For HfTiN2 (P2/m), which share of Ti replaced by Zr brings the mean nearest-neighbour distance to 2.218 Å? We accept a result within 0.005 Å. Calculations are done with PBEsol, using VASP 6.6.1. Only 0, 33.3, 66.7 and 100 % can be used as settings.

The first run is at 100 %. It gives 2.244 Å.

The first run used the setting at one end of the range, and its value came out too high. Only settings on one side remain, so 66.7 % is next. It gives 2.219 Å.

Close enough. The search stops after two runs.